Goal: find which of 10 crystals of space group Cm has a band gap of 3.738 eV, within 0.100 eV. We calculate the band gap one candidate at a time with PBEsol+D3(BJ) in GPAW. We take structures that were relaxed beforehand with PBEsol, not with the method of these calculations.

Each candidate comes with a known mean atomic mass, as follows:

```
candidate      mean atomic mass (u)
Ga3InO6                          42
Zn2Al5Cu3                        46
Al2In3As4P                       73
Sb4Te3Se2S                      106
Al7GaN8                          23
Zn3Hg3Te4Se2                    122
Al3Ga2In3N8                      42
Al3Ga2InAs3P3                    54
Ga2In4Sb2AsP3                    84
AlGaO3                           29
```

Earlier results for crystals of space group Cm show that those with a higher mean atomic mass mostly have a smaller band gap. This guides the choice of candidates.

Starting candidate AlGaO3. Result: 3.123 eV.

That is too low, so we move to a crystal with a lower mean atomic mass: Al7GaN8, at 23 u. It gives 3.793 eV.

That settles it. This crystal is the one sought, found after two runs.